The task was to find the share of Cd replaced by Mg at which the effective electron mass of CdTe (zinc blende) reached 0.156 mₑ, within 0.005 mₑ. This was answered with calculations using r2SCAN in VASP. Only the settings 0, 25, 50, 75 and 100 % were accessible to the calculations.

A first run was made at 75 %. It gave 0.187 mₑ. The value was above the target. Since a single run gave no direction, we tried 100 % next, which gave 0.193 mₑ. The last step went the wrong way, so the next run was made on the other side, at 25 %. It gave 0.124 mₑ. From the last two runs, a linear estimate placed the target near 60 %. We used the closest available setting, 50 %, and obtained 0.154 mₑ. With 0.154 mₑ at 50 %, the target of 0.156 mₑ was met, after four runs.